For ZrGe2 (Cmcm), the task is to find the strain along [100] under uniaxial stress at which the volume per atom comes to 18.38 Å³, give or take 0.02 Å³. The runs were done with MACE-MPA-0 in MACE 0.3.16. One thing to be aware of is that the setting cannot be varied freely. Runs are possible at 0, +1.2, +2.4 and +3.6 % and at no other values.

A first run at 0 % gives 18.22 Å³.

The current result is too low, and stretching a crystal usually gives it more volume. Putting those two together, the next setting to try was +2.4 %. It gave 18.44 Å³.

If the value changed linearly, the target would be reached near +1.7 %. So the next run is at +1.2 %, the nearest setting available, giving 18.33 Å³.

Between +1.2 % and +2.4 % there is no setting left to try, and neither result is within the tolerance of the target. The target, 18.38 Å³, lies between them. The nearest result is that of +1.2 %, 18.33 Å³, and a linear interpolation puts the crossing at about +1.7 %.

The table below collects all of these runs, in the sequence in which they were carried out.

```
strain (%)  volume per atom (Å³)
0                          18.22
2.4                        18.44
1.2                        18.33
```